Which strain along [0001] under uniaxial stress gives ZnCdSeS (P3m1) a minimum direct gap of 0.547 eV? We accept results within 0.006 eV. The calculations use FLEUR with WC. Before these calculations, all structures had been relaxed with PBEsol. The available settings are -2.4, -1.6, -0.8 and 0 %. Runs at any other setting are not possible.

We start at -0.8 %. The result is 0.589 eV. The value is too high. We do not yet know the direction, so a second run is made at -2.4 %. The result is 0.660 eV. A linear estimate puts the target at about +0.15 %. We choose the nearest setting, 0 %. The run gives 0.548 eV. It is within the tolerance. So three runs were enough to reach the target.